We look for the strain along [001] under uniaxial stress that brings the uniaxial stress of Al4CuRu (P2_1/m) to -3.57 GPa (tolerance 0.40 GPa), calculating with PET-MAD-S 1.6 in UPET. Runs are restricted to -3, -1.5, +1.5 and +3 %, and no other settings can be requested.

The search begins at -1.5 %, with a result of -2.10 GPa.

The value so far is too high. Since more stretching needs more tensile stress, the next setting is -3 %, which gives -3.75 GPa. The result lies within the tolerance, and the search ends after two runs.